Calculations with LDA in SIESTA 5.4.2 are used to find, among 10 films that contain zinc, one with an electron affinity of 4.4 eV within 0.1 eV. Each calculation treats a single candidate.

The band gap of each candidate is known from earlier calculations and is listed in the following table.

| candidate | crystal structure | film | band gap (eV) |
|---|---|---|---|
| SrZnTe2(110) | – | 9 Å, Zn at the surface | 0.20 |
| MgZn3O4(11-20) | P3m1 | 4.8 Å | 2.13 |
| Zn3TeSe2(10-10) | – | 10 Å, Te at the surface | 1.21 |
| ZnSiSb2(11-20) | P3m1 | 4.3 Å | 0.84 |
| MgZnSeS(11-20) | P3m1 | 4.0 Å | 3.32 |
| ZnTe(110) | zinc blende | 8.7 Å | 2.08 |
| MgZnSe2(10-10) | P6_3mc | 10.8 Å | 1.79 |
| ZnCd2Te2S(010) | Imm2 | 8.6 Å | 1.09 |
| MgZn2S3(010) | Cc | 5.7 Å | 2.85 |
| ZnSiO3(100) | C2/m | 5.9 Å | 3.00 |

Among films that contain zinc, a larger band gap has mostly gone with a smaller electron affinity in earlier results, and the choice is made accordingly.

1. The search begins with ZnCd2Te2S(010). Its electron affinity is 4.2 eV.
2. Too low a result calls for a smaller band gap. The candidate ZnSiSb2(11-20), at 0.84 eV, gives 4.3 eV.

The crystal thus meets the target of 4.4 eV, and no further candidate is examined.